# Which of the crystals of space group R3m that contain phosphorus has the Fermi velocity we want

The question is which of 10 crystals of space group R3m that contain phosphorus has a Fermi velocity of 6.90 ×10⁵ m/s, within 0.10 ×10⁵ m/s. I calculated the Fermi velocity for one candidate at a time, with PBE in CP2K. The mean nearest-neighbour distance of every candidate is already known from earlier calculations. I have listed them below.

| candidate | mean nearest-neighbour distance (Å) |
|---|---|
| In2BiP | 2.693 |
| CdRuSbP | 2.411 |
| CaNiPI | 2.649 |
| LuYBiP | 2.890 |
| SnPbBiP | 2.821 |
| VWPC | 2.190 |
| CdRuAsP | 2.370 |
| GePbBiP | 2.736 |
| Sb2AsP | 2.658 |
| Au2PCl | 2.371 |

Among crystals of space group R3m that contain phosphorus, a larger mean nearest-neighbour distance mostly goes with a higher Fermi velocity. That is what earlier results show. It guided my choice here.

The first candidate is SnPbBiP. Its Fermi velocity comes out as 7.25 ×10⁵ m/s.

The result is above the target. I moved to a crystal with a smaller mean nearest-neighbour distance, GePbBiP with 2.736 Å. It comes out at 6.83 ×10⁵ m/s.

This is the one. The search among the crystals stops here.